The task is to find the pressure at which Al6AsP5 (P3m1) has a band gap of 1.102 eV, to within 0.004 eV. The calculations use PBEsol in GPAW 26.7.0. The runs were limited to 0, 1, 2 and 3 GPa, and any answer has to be chosen from among these settings.

The first run, at 0 GPa, gives 1.159 eV. The search began at one boundary of the settings, where the value proved too high. Moving to the only side left, it tries 1 GPa and finds 1.132 eV. Drawing a straight line through the last two points gives about 2.1 GPa for the target. The nearest setting we can use is 2 GPa. It gives 1.105 eV. This is within the tolerance, so the search ends here.